# Finding a crystal with the wanted effective electron mass among crystals that contain tellurium

We look for a crystal with an effective electron mass of 0.06 mₑ, give or take 0.01 mₑ, among 14 crystals that contain tellurium. The effective electron mass is computed for one candidate after another, with AM05 in SIESTA 5.4.2. We already have the band gap for all candidates from earlier calculations. Here they are:

```
candidate,band gap (eV)
Zn5CdTe6 (P31m),1.19
Rb2TeCl6 (Fm-3m),2.49
NaBiTe2 (I4_1/amd),0.32
CuAg2TeS3Cl (Cm),0.98
Pb5Te4S (I4/mmm),0.45
Zn5TeSe2S2 (I-4m2),1.21
Na2Te (antifluorite),2.14
MgPbTeSe (R3m),0.58
SrTe (rock salt),2.01
ZnCd3Te3Se (R3m),0.53
Be2TeS (P-4m2),1.56
AlCd2AgTe4 (I-42m),0.98
NaAl2AgTe4 (I-4),1.58
MgCd3Te2Se2 (P3m1),0.61
```

In earlier results for crystals that contain tellurium, the ones whose band gap is larger mostly have an effective electron mass that is larger, so the band gap is a useful guide here. First up is Pb5Te4S, with an effective electron mass of 0.18 mₑ. The value lies above the target, and NaBiTe2, whose band gap of 0.32 eV is smaller, is tried next. The result is 0.06 mₑ. This crystal meets the requirement, which finishes the search after two runs.